### Volume per atom of Te (P3_221) as a function of biaxial strain in the (0001) plane

Goal: find the biaxial strain in the (0001) plane at which Te (P3_221) has a volume per atom of 33.5 Å³, within 0.1 Å³. We use r2SCAN+D3(BJ) calculations in GPAW 26.7.0. Values are available at -1.6, -0.8, 0, +0.8 and +1.6 %. Other settings have no entries.

The first run, at 0 %, gives 33.8 Å³. So far the result is too high. We know that stretching a crystal usually gives it more volume. This points to -0.8 %, which gives 33.5 Å³. This matches the target of 33.5 Å³ within the tolerance. The search stops after two runs.